Adjusting biaxial strain in the (010) plane to reach a target volume per atom in AlCu (P-1)

A series of r2SCAN calculations in GPAW was undertaken to establish the biaxial strain in the (010) plane at which the volume per atom of AlCu (P-1) lies within 0.02 Å³ of 13.93 Å³. Only the settings 0, +0.8, +1.6 and +2.4 % are open to calculation in the present work.

The initial run was made at 0 % and produced 13.78 Å³. It is established that stretching a crystal usually gives it more volume. Given that the value so far is too low, the next setting to examine is +0.8 %, and its result is 13.93 Å³. This value agrees with the target of 13.93 Å³ within the tolerance, and the search ends here.